### Finding the strain along [100] under uniaxial stress that gives Ga4In2AsP5 (Cm) a chosen volume per atom

To find where the volume per atom of Ga4In2AsP5 (Cm) equals 22.035 Å³ within 0.020 Å³, we vary the strain along [100] under uniaxial stress and calculate each setting with PBEsol in VASP 6.6.1. We compute this quantity only at -3.6, -2.4, -1.2 and 0 %.

At 0 %, the calculation yields 22.179 Å³. So far the value is too high. The known trend that stretching a crystal usually gives it more volume points toward -1.2 %, and the run there produces 22.041 Å³. With this value inside the tolerance around the target of 22.035 Å³, the search concludes.